Finding the right strain along [100] under uniaxial stress for the mean nearest-neighbour distance of AlCu (C2/m)

At what strain along [100] under uniaxial stress does the mean nearest-neighbour distance of AlCu (C2/m) reach 2.4574 Å, within 0.0010 Å? Calculations with EAM in LAMMPS answer the question. The calculations could be run only at -0.8, 0, +0.8 and +1.6 %.

A first run at +1.6 % returns 2.4636 Å. The value stands too high at this point. Because stretching a crystal usually moves its atoms apart, the right move is clear. The search goes to 0 %. There it finds 2.4499 Å.

By a linear estimate, the target lies near +0.88 %. The next run uses the closest setting, +0.8 %. It returns 2.4576 Å. This meets the target closely enough, and the search ends.